How the biaxial strain in the (111) plane controls the mean nearest-neighbour distance of MgO (rock salt)

For MgO (rock salt), the mean nearest-neighbour distance depends on the biaxial strain in the (111) plane. The aim is a mean nearest-neighbour distance of 2.115 Å, within 0.002 Å. We calculate it with PBEsol in VASP 6.6.1. Runs are possible at -1, 0, +1 and +2 %, and at no other setting.

The first setting is 0 %. It gives 2.105 Å.

The current value is too low. We recall that stretching a crystal usually moves its atoms apart. This points to +2 % as the next setting, and the calculation gives 2.128 Å.

A straight line through the two latest results suggests about +0.9 %. Since +1 % is the nearest setting, we run there. It gives 2.116 Å.

This lies within the tolerance of the target, so the search ends.